**Protocol: selecting one of the crystals that contain aluminium by its minimum direct gap**

The question is which of 11 crystals that contain aluminium has a minimum direct gap of 1.10 eV, within 0.06 eV. I calculate the minimum direct gap for one candidate at a time with vdW-DF-cx in SIESTA 5.4.2. All structures used here had first been relaxed with PBE+D3(BJ).

For every candidate I already have the mean atomic mass:

```json
[
  {"candidate": "AlB3P4 (Imm2)", "mean atomic mass (u)": 23},
  {"candidate": "Al3B3As2N4 (Amm2)", "mean atomic mass (u)": 27},
  {"candidate": "AlB3N4 (Pmm2)", "mean atomic mass (u)": 14},
  {"candidate": "AlBN2 (R3)", "mean atomic mass (u)": 16},
  {"candidate": "AlB3PN3 (Pmm2)", "mean atomic mass (u)": 17},
  {"candidate": "AlB3As4 (Imm2)", "mean atomic mass (u)": 45},
  {"candidate": "AlGa7P8 (P-6m2)", "mean atomic mass (u)": 48},
  {"candidate": "AlGa3B2N6 (P-6m2)", "mean atomic mass (u)": 28},
  {"candidate": "Al3B3P2N4 (Amm2)", "mean atomic mass (u)": 19},
  {"candidate": "AlInSe3 (Cm)", "mean atomic mass (u)": 76},
  {"candidate": "Al3Ga5Se8 (P3m1)", "mean atomic mass (u)": 66}
]
```

I guide the choice by a trend seen in earlier results for crystals that contain aluminium: those with a higher mean atomic mass mostly have a smaller minimum direct gap.

1. Run 1: AlB3As4, with a minimum direct gap of 0.65 eV.
2. Too low. The next candidate has a lower mean atomic mass: Al3B3As2N4 (27 u). The result is 1.08 eV.

With this crystal the target is met, and I end the search after two runs.